This memo records a search among 10 crystals that contain barium for a formation energy of −1.3937 eV/atom within 0.1000 eV/atom, calculating one candidate at a time with PBE in VASP. Volume per atom for each candidate, from earlier calculations:

```
candidate	structure	volume per atom (Å³)
Ba3ZrTiSnO9	Amm2	14.33
BaCaTi2O6	I4mm	13.28
Cs2BaSi4	Ima2	36.18
BaSrF4	R-3m	18.73
BaSrAl7Ge	P4mm	22.98
Ba4Ca3Mg13Ni4	P4/m	28.38
BaTaAl4Au4	P4mm	20.24
BaSrCa2N2Cl2	R3m	22.52
Ba2WO5	Pnma	15.95
BaSnTeO2	P4/mmm	23.09
```

The choice of candidate follows a trend seen in earlier results for crystals that contain barium. There, a larger volume per atom mostly comes with a higher formation energy.

The first candidate is BaCaTi2O6, with a formation energy of −3.0953 eV/atom.

To raise the value, a crystal with a larger volume per atom is taken: BaSrCa2N2Cl2, at 22.52 Å³. Its result is −1.4405 eV/atom.

This is the crystal sought, and the search ends.